### Determination of the pressure that sets the mean nearest-neighbour distance of LaLuAl2O6 (P4/mmm)

For LaLuAl2O6 (P4/mmm), the pressure is varied until the mean nearest-neighbour distance equals 1.9850 Å within 0.0020 Å. Each run uses PBEsol in VASP 6.6.1. For this search, runs are limited to 0, 3, 6 and 12 GPa.

Starting point: 6 GPa, with a result of 1.9812 Å.

With the result too low, the search turns to the side indicated by physics: pressure usually brings the atoms closer together. Accordingly, 3 GPa is run next and returns 1.9895 Å.

Between 3 GPa and 6 GPa there is no further setting, and the target of 1.9850 Å lies between their two results. Neither result is within the tolerance. The best available result is 1.9812 Å for 6 GPa. A straight line through both results crosses 1.9850 Å at about 4.6 GPa.